The task is to find the biaxial strain in the (0001) plane that brings the volume per atom of MnTe (NiAs type) to 22.39 Å³ within 0.04 Å³. To this end, calculations were performed with AM05 in SIESTA 5.4.2. The runs are restricted to -1, 0, +1 and +2 %, and no other settings are available.

The initial run was made at 0 % and produced 21.87 Å³. The value obtained so far is too low. Since stretching a crystal usually gives it more volume, the next run was made at +2 %, which gives 22.38 Å³. This value agrees with the target of 22.39 Å³ within the tolerance, and the search ends here.